We look for a crystal with an elastic constant C13 of 45.52 GPa, give or take 3.00 GPa, among 10 crystals that contain cadmium. The elastic constant C13 is computed for one candidate after another, with SevenNet-0 in SevenNet 0.13.0. Earlier calculations give the formation energy of each candidate, listed below.

| candidate | structure | formation energy (eV/atom) |
|---|---|---|
| Li2CdSnS4 | I-42m | -0.866 |
| Zn2In2CdO6 | R3m | -1.395 |
| CdSiSbN | P3m1 | 0.054 |
| Cd2Co6CN | P4/mmm | -0.001 |
| Zn2Ga2CdO6 | R3m | -1.515 |
| Mn3CdTe4 | P-3m1 | -0.143 |
| MgCdNF | P3m1 | -0.960 |
| ZnCd2O3 | P-6m2 | -1.084 |
| Cd6TeSe5 | P3m1 | -0.600 |
| MgHfCdGeO6 | R3 | -2.311 |

In earlier results for crystals that contain cadmium, the ones whose formation energy is higher mostly have an elastic constant C13 that is lower, so the formation energy is a useful guide here.

The first candidate is Cd6TeSe5, and its elastic constant C13 comes out as 31.20 GPa.

Below the target. Li2CdSnS4 has a lower formation energy, -0.866 eV/atom, and gives 25.61 GPa.

The result for Li2CdSnS4 moved away from the target, against the rule of thumb, so the formation energy is clearly not all that counts. We carry on with the search. Since the value is too low, a crystal with a lower formation energy comes next. That is Zn2In2CdO6, at -1.395 eV/atom, and it yields 84.97 GPa.

A linear estimate based on the last two results gives a formation energy of roughly -1.043 eV/atom. Among those left, ZnCd2O3 is closest at -1.084 eV/atom. Its result is 91.68 GPa.

This time the rule of thumb did not hold: ZnCd2O3 took us further from the target. So the formation energy is not all that matters here. The search goes on. Being too high, this points towards a higher formation energy. The candidate MgCdNF, with a formation energy of -0.960 eV/atom, gives 44.21 GPa.

That matches the target of 45.52 GPa, and the search ends after five runs.